We want the share of Zn replaced by Mg at which Zn3CdO4 (Pm) has a lattice parameter a of 5.355 Å, with a tolerance of 0.004 Å. Each run is a PBEsol calculation in VASP 6.6.1. Only the following settings can be used in a run: 0, 33.3, 66.7 and 100 %.

At 66.7 %, the first run gives 5.320 Å. The result is too low, and one point does not give a direction. A second run at 33.3 % gives 5.356 Å. This lies within the tolerance around the target, and the search is complete after two runs. If we interpolate between the runs, the setting for exactly 5.355 Å is about 34.2 %.